## Finding the biaxial strain in the (001) plane that gives Mg2C3 (Pnnm) a chosen maximum zone-centre phonon frequency without LO shift

Using the unnamed code with r2SCAN, we search for the biaxial strain in the (001) plane at which Mg2C3 (Pnnm) reaches a maximum zone-centre phonon frequency without LO shift of 1783.6 cm⁻¹, within 2.0 cm⁻¹. Calculations are available only at the following settings: -3.6, -2.4, -1.2 and 0 %.

At 0 %, the first calculation gives 1753.2 cm⁻¹. Since the first run already sat at one end of the range of settings and its value was too low, the remaining candidates all lie on one side of it. Of these, -1.2 % comes next, and it gives 1768.6 cm⁻¹.

A linear estimate from the last two runs puts the target at about -2.4 %. The nearest setting we can use is -2.4 %, and it gives 1783.1 cm⁻¹. This is within the tolerance of the target, so the search ends here.

The runs described above are set out in the next table, in the same order in which they were carried out.

```
strain (%)	max. phonon at Γ, no LO shift (cm⁻¹)
0	1753.2
-1.2	1768.6
-2.4	1783.1
```